**Search among crystals of space group P6_3/mmc that contain fluorine for a target lattice parameter a**

Target: a lattice parameter a of 6.24 Å, within 0.01 Å. Candidates: 12 crystals of space group P6_3/mmc that contain fluorine. Method: PBE+U in VASP 6.6.1, one candidate per run.

Known beforehand for all candidates is the mean atomic mass, given here:

| candidate | mean atomic mass (u) |
|---|---|
| Cs3MnZn2F9 | 50 |
| Cs3MnNi2F9 | 49 |
| Cs2RbNi2F9 | 46 |
| CsRb2Mn3F9 | 43 |
| Rb3Cr2F9 | 38 |
| K3Ni2F9 | 29 |
| Cs3MgCo2F9 | 47 |
| Rb3Ni2F9 | 39 |
| Cs2RbCo2F9 | 46 |
| Cs3MgNi2F9 | 47 |
| Cs3Ni2F9 | 49 |
| Cs3ZnFe2F9 | 50 |

Previous results on crystals of space group P6_3/mmc that contain fluorine indicate that the lattice parameter a is mostly larger when the mean atomic mass is higher. This trend directs the search. The first candidate is CsRb2Mn3F9. Its lattice parameter a comes out as 6.22 Å. Too low. A crystal with a higher mean atomic mass is chosen, Cs2RbNi2F9 (46 u), and gives 6.24 Å. With this result inside the tolerance, the crystal is identified and the search is complete after two runs.